# Finding the share of Hf replaced by Zr at which Hf3SeS5 (single layer) has a given band gap

Find the share of Hf replaced by Zr for which the band gap of Hf3SeS5 (single layer) equals 0.886 eV, within 0.005 eV. The calculations use PBEsol and run in VASP. Calculations are available only at 0, 33.3, 66.7 and 100 %.

We start at 33.3 %. The result is 0.932 eV. The value exceeds the target. A second point is needed to see the trend. At 0 % we get 0.982 eV. By a linear estimate, the target is reached at about 64 %. We take 66.7 %, the nearest setting. The run gives 0.902 eV. The direction was right. The step was too small. A run at 100 % gives 0.884 eV. The result lies within the tolerance. We are done after four runs.